It was to be determined which of 11 crystals of space group I-4 has a band gap of 1.377 eV within 0.200 eV. Candidates were calculated one after the other using GPAW at the rSCAN level. The calculations were based on structures relaxed in advance with r2SCAN.

The table below gives the previously known mean atomic mass of each candidate.

```
candidate,mean atomic mass (u)
BeTeO4,33.43
BeSeO4,25.33
ZnCuAgSiS4,49.14
TiZnCuAgS4,51.61
BeSO4,17.51
ZnCuAgGeS4,54.71
Cu2ZnSnS4,54.93
In2CdTe4,121.78
AlInAg2Te4,108.49
ZnCuAgSnS4,60.47
Ga2CdSe4,81.11
```

Since, for crystals of space group I-4, a higher mean atomic mass has mostly been accompanied by a smaller band gap in earlier results, candidates are chosen with this in view. For BeSO4, calculated first, the result was 7.865 eV. The value exceeds the target. Accordingly, In2CdTe4, whose mean atomic mass is higher at 121.78 u, was calculated next and yielded 1.292 eV. The target of 1.377 eV is thus met within the tolerance, and the search is concluded after two runs.